Target mean nearest-neighbour distance for BaSrTi2O6 (Fm-3m): search over strain along [110] under uniaxial stress

This search targets a mean nearest-neighbour distance of 2.1527 Å, within 0.0005 Å, for BaSrTi2O6 (Fm-3m), varying the strain along [110] under uniaxial stress. All runs use PBE in Quantum ESPRESSO. Runs can be performed at -1, -0.5, 0, +0.5 and +1 %, and at no other setting.

A first calculation at 0 % gives 2.1575 Å. It is known that stretching a crystal usually moves its atoms apart. As the value was too high, the search moved to -0.5 %, and the result was 2.1528 Å. The run at -0.5 % gives 2.1528 Å, which meets the target of 2.1527 Å. The search took two runs.